# Finding the thickness of a film with (110) faces at which TaC (rock salt) reaches a target mean nearest-neighbour distance

The mean nearest-neighbour distance of TaC (rock salt) is to be brought to 2.145 Å, within 0.003 Å. The required thickness of a film with (110) faces is found by runs with PBEsol, done in GPAW 26.7.0. Only the settings 6.3, 7.9, 9.4 and 11 Å are available for runs.

The starting point is 9.4 Å. There, 2.159 Å is found. This is too high. From one run, the direction is not known. So a second run is made at 11 Å. It gives 2.172 Å.

The wrong way was taken. The search turns back, to 7.9 Å. There, 2.145 Å is found. This lies within the tolerance of the target. The search is finished after three runs.